We searched 16 crystals that contain gallium for one with a band gap of 2.848 eV, within 0.100 eV, calculating the band gap of each candidate in turn with PBE in GPAW. The calculations started from crystal structures that had been relaxed with PBEsol. The mean atomic mass of each candidate was already known and is listed below.

```
candidate,structure,mean atomic mass (u)
Ga2O3,R-3,37
GaIn3Sb2P2,Fmm2,90
AlGa,Pm,48
AlGa4InAs6,Cm,73
AlGaO3,R-3,29
Ga6AsP5,Cm,54
Ga2InP3,Imm2,58
AlGaAu,half-Heusler,98
GaInN2,Pmc2_1,53
Ga3Sb2As,Imm2,88
Ga4As3P,P-43m,67
AlGaIn2SeS3,Pm,63
AlGa2As2P,Cm,58
GaInBiAs,Pmm2,117
GaIn2Te3,P-3m1,114
Al3GaSbAs3,Ima2,62
```

Among crystals that contain gallium, earlier results indicated that the band gap was mostly smaller where the mean atomic mass was higher. The search was guided by this.

The search began with AlGa2As2P. Its band gap was calculated as 1.372 eV. The result was below the target, and we moved to a lower mean atomic mass with AlGaO3 (29 u), which gave 4.128 eV. From the last two results, a linear estimate pointed to a mean atomic mass of about 42 u. Among the remaining candidates, Ga2O3 was closest, with 37 u, and its result was 2.786 eV. This was the crystal we had been looking for, and the search ended there.